**Searching crystals that contain molybdenum for a wanted elastic constant C11**

Here we ask which of 12 crystals that contain molybdenum comes within 3.0 GPa of an elastic constant C11 of 171.6 GPa. Calculations with PBE+D3(BJ) in GPAW 26.7.0 are run for one candidate after another. For each candidate, the formation energy is already known from earlier calculations. The values are collected in the following table.

```
candidate   structure  formation energy (eV/atom)
HfMoS4          P-6m2                     −1.1710
MoSeS           P-3m1                     −0.8426
WMoS4           P-6m2                     −0.9917
MoTeSe         P6_3mc                     −0.4660
MoAsBr            R3m                     −0.2614
MoSeS             R3m                     −0.8486
MoTeS          P6_3mc                     −0.6120
MoS2         P6_3/mmc                     −1.0188
Mo3SnS8         P-6m2                     −0.7445
Mo4Te3Se4S       P3m1                     −0.5453
MoTeSe          P-6m2                     −0.4598
MoSeS          P6_3mc                     −0.8479
```

Earlier results show that, for crystals that contain molybdenum, the elastic constant C11 is mostly lower where the formation energy is higher. This is the rule we use to pick candidates.

1. The first candidate is MoSeS (P6_3mc), and its elastic constant C11 comes out at 206.9 GPa.
2. That is too high, so next we take a crystal with a higher formation energy: Mo4Te3Se4S, whose formation energy is −0.5453 eV/atom. It gives 170.7 GPa.

This crystal matches the target of 171.6 GPa, so the search ends after two runs.